## Adjusting the biaxial strain in the (0001) plane to set the mean nearest-neighbour distance of AlAgS2 (P3m1)

Using PBEsol in VASP, we seek the biaxial strain in the (0001) plane for which the mean nearest-neighbour distance of AlAgS2 (P3m1) comes to 2.3826 Å, allowing a tolerance of 0.0030 Å. Runs were possible at -3, -1.5, 0, +1.5 and +3 % and at no other settings, which limits the question to these points.

We begin at 0 %, which yields 2.3972 Å.

The value so far was too high. Because stretching a crystal usually moves its atoms apart, the next run used -1.5 %, which gave 2.3838 Å.

That is close enough to the target of 2.3826 Å, and the search is complete after two runs.